This entry documents a search among 9 crystals with the fluorite structure for a lattice parameter a of 6.250 Å (tolerance 0.060 Å), evaluating candidates individually with PBE in VASP 6.6.1.

The following table gives the known mean atomic mass for all candidates.

```
candidate  mean atomic mass (u)
ZrB2                       37.6
PtTe2                     150.1
WSb2                      142.5
SrCl2                      52.8
WBi2                      200.6
SiGe2                      57.8
CaSn2                      92.5
RhO2                       45.0
MnAg2                      90.2
```

In earlier results for crystals with the fluorite structure, the lattice parameter a was mostly larger when the mean atomic mass was higher. This tendency is used to select among the candidates.

Calculated first, WSb2 has a lattice parameter a of 6.621 Å. The value is above the target. Next comes a crystal with a lower mean atomic mass: CaSn2, at 92.5 u. Its result is 7.301 Å. Contrary to the tendency assumed, CaSn2 gives a result further from the target. Other factors besides the mean atomic mass evidently play a part. As the result exceeds the target, the next candidate should have a lower mean atomic mass. ZrB2, with 37.6 u, yields 5.482 Å. A straight line through the last two results puts the target at a mean atomic mass of about 60.8 u. Of the remaining candidates, SiGe2 comes nearest (57.8 u) and gives 6.228 Å. As the result falls within the tolerance, this crystal is the one the search was for.